Locating a wanted density of states near the Fermi level among crystals that contain mercury

For 11 crystals that contain mercury I look for a density of states near the Fermi level of 0.517 states/eV per atom, allowing 0.020 states/eV per atom. The density of states near the Fermi level is calculated in the unnamed plane-wave code with PBEsol, one candidate after another.

I list the mean nearest-neighbour distance of each candidate as found in earlier calculations.

| candidate | structure | mean nearest-neighbour distance (Å) |
|---|---|---|
| Hg2Ge2Sb3P | C2 | 2.52 |
| Hg3As2 | Pn-3m | 2.78 |
| SrHgF3 | R3c | 2.42 |
| Y3Mg3Ag2Hg | Amm2 | 2.89 |
| NaHg2 | P6/mmm | 2.99 |
| ThHg2 | P6_3/mmc | 2.97 |
| Cu2HgSnTeSeS2 | Cm | 2.40 |
| CuHgPb2O4 | P4/mmm | 2.10 |
| CaHgBr3 | R3c | 2.92 |
| HgS | rock salt | 2.73 |
| Cs2HgGeCl6 | Amm2 | 2.76 |

I choose candidates with the help of earlier results for crystals that contain mercury: in these, the mean nearest-neighbour distance and the density of states near the Fermi level mostly rise together, so a larger mean nearest-neighbour distance points to a higher density of states near the Fermi level. Beginning with CuHgPb2O4, I get 0.105 states/eV per atom. Too low. I therefore pick Hg2Ge2Sb3P, whose mean nearest-neighbour distance is larger at 2.52 Å, and obtain 0.054 states/eV per atom. With Hg2Ge2Sb3P the value moved the wrong way, which shows that mean nearest-neighbour distance is not the only factor. I carry on. To bring the value up I take ThHg2, whose mean nearest-neighbour distance of 2.97 Å is larger. It yields 0.524 states/eV per atom. This crystal fits 0.517 states/eV per atom, and it ends the search after three runs.